## Search over share of In replaced by Ga for a chosen band gap of InN (wurtzite)

At which share of In replaced by Ga does the band gap of InN (wurtzite) reach 0.872 eV, within 0.100 eV? I answer this with r2SCAN calculations in VASP 6.6.1. In this workflow I am limited to the settings 25, 50, 75 and 100 %.

The first run, at 100 %, gives 2.304 eV. Because the first run, at the end of the range, gave a value that was too high, I could only move in one direction. I chose 50 % and obtained 0.810 eV. The search is complete after two runs, as the result falls within the tolerance. An interpolation between the runs puts the exact value of 0.872 eV at about 52.1 %.